Using r2SCAN+D4 in the unnamed code, we went through 15 crystals that contain sulfur one candidate at a time, looking for one with a minimum direct gap of 1.53 eV, within 0.08 eV.

The mean atomic mass of each candidate is already available, as the following table shows.

| candidate | structure | mean atomic mass (u) |
|---|---|---|
| Ga2SiS | I-42d | 50 |
| Mg5SeS4 | R3m | 33 |
| GaInSeS | P3m1 | 74 |
| Au2SO4 | Fddd | 70 |
| GaInS2 | P6_3mc | 62 |
| MgCdS2 | P3m1 | 50 |
| Zn3In2S6 | P3m1 | 56 |
| Al4Te2SeS | P3m1 | 59 |
| Ga3InS4 | P3m1 | 57 |
| InS | R3m | 73 |
| CuInS2 | P6_3/mmc | 61 |
| KMg2InS4 | I-42m | 41 |
| Ag2SO4 | Fddd | 45 |
| ZnS | wurtzite | 49 |
| Cd4SeS3 | P3m1 | 78 |

Earlier work on crystals that contain sulfur shows that their mean atomic mass and minimum direct gap mostly move in opposite directions: a higher mean atomic mass tends to mean a smaller minimum direct gap. This informs our choice.

First in line is Ga2SiS. Its minimum direct gap is 1.95 eV.

Since the value is too high, the next candidate should have a higher mean atomic mass. We chose Ga3InS4, with 57 u, and found 1.80 eV.

The last two results, joined by a straight line, suggest a mean atomic mass of about 70 u. Among the remaining crystals, Au2SO4 with 70 u is closest. Its result is 1.58 eV.

That result lies within the tolerance, which makes this crystal the one sought. The search took three runs in total.